We look for the pressure at which SrFe2As2 (I4/mmm) has a density of states near the Fermi level of 0.603 states/eV per atom. A deviation of up to 0.008 states/eV per atom is accepted. The calculations use AM05 in Quantum ESPRESSO 7.5. The crystal structures had been relaxed beforehand with a different method, r2SCAN. We can run calculations at the following settings only: 0, 2.5, 5 and 10 GPa.

The first setting tried is 10 GPa. The calculation gives 0.447 states/eV per atom. The first run was made at a setting at one end of the range, and its value was too low, so only settings on one side remain. The next run therefore uses 2.5 GPa, which gives 0.569 states/eV per atom. By a linear estimate, the target lies at about 0.4 GPa. We take the nearest available setting, 0 GPa. The result is 0.601 states/eV per atom. The result lies within the tolerance. The search took three runs in total.